Runs with PBEsol in GPAW determine at which biaxial strain in the (100) plane the minimum optical phonon frequency of NbMo (Cmmm) comes to 197.09 cm⁻¹, within 0.80 cm⁻¹. Runs are possible only at the following settings: -1.5, 0, +1.5 and +3 %.

Starting at 0 % gives 195.10 cm⁻¹.

Too low. With one run the direction is unknown, so a second run is made at +1.5 %: 188.91 cm⁻¹.

Wrong direction. The next run, at −1.5 % on the other side, gives 197.53 cm⁻¹.

This is within the tolerance. The search is complete after three runs.